To identify a crystal with a Young's modulus of 131.7 GPa (tolerance 10.0 GPa) among 13 crystals that contain scandium, PET-OMAD-S calculations were run in UPET for one candidate at a time.

Values of the volume per atom from earlier calculations are given for all candidates in the table that follows.

<table>
<tr><th>candidate</th><th>structure</th><th>volume per atom (Å³)</th></tr>
<tr><td>Sc2Sb2Te5Se</td><td>Cm</td><td>29.6</td></tr>
<tr><td>La2Sc2SiPb</td><td>I4mm</td><td>26.6</td></tr>
<tr><td>RbScSe2</td><td>R-3m</td><td>26.6</td></tr>
<tr><td>LuMg3Sc2</td><td>P-3m1</td><td>23.4</td></tr>
<tr><td>Sc2Al3GaN6</td><td>C2/m</td><td>9.5</td></tr>
<tr><td>ScAlInN3</td><td>P3m1</td><td>10.7</td></tr>
<tr><td>Sc10GaInN12</td><td>C2/m</td><td>11.1</td></tr>
<tr><td>Y2ScAlN4</td><td>R-3m</td><td>12.0</td></tr>
<tr><td>YSc2In3N6</td><td>P3m1</td><td>12.4</td></tr>
<tr><td>Sc2AsP</td><td>P4/mmm</td><td>19.0</td></tr>
<tr><td>ScAlInN3</td><td>Cm</td><td>13.2</td></tr>
<tr><td>YScNi2Bi2</td><td>P-4m2</td><td>20.7</td></tr>
<tr><td>Sc3In2N5</td><td>I4/mmm</td><td>11.7</td></tr>
</table>

Earlier results for crystals that contain scandium showed that those with a larger volume per atom mostly had a lower Young's modulus. This guided the choice of candidates.

Starting with Sc2Al3GaN6, we obtained 372.3 GPa. The result was too high, so a crystal with a larger volume per atom was chosen next: La2Sc2SiPb, with a volume per atom of 26.6 Å³. It gave 55.6 GPa. Fitting a straight line to the last two points gave a volume per atom of roughly 22.5 Å³ for the target. The candidate nearest to this, LuMg3Sc2 (23.4 Å³), gave 58.5 GPa. The value was below the target. A crystal with a smaller volume per atom, Sc2AsP at 19.0 Å³, was calculated next and yielded 136.6 GPa. This value agreed with the target of 131.7 GPa within the tolerance, and the crystal was taken as the one sought.